The aim is to find, by calculation with PET-OMat-S in UPET, the biaxial strain in the (0001) plane for which the density of Co6Pd (P-3m1) equals 9.314 g/cm³ within 0.020 g/cm³. Calculations are available at -1.5, -0.75, 0, +0.75 and +1.5 % and at no other settings.

Starting at 0 % gives a value of 9.409 g/cm³. It is known that stretching a crystal usually lowers its density. Given a value that is too high, the search turns to +0.75 %, where the result is 9.313 g/cm³. Here the result agrees with the target of 9.314 g/cm³ to within the tolerance, and the search closes after two runs.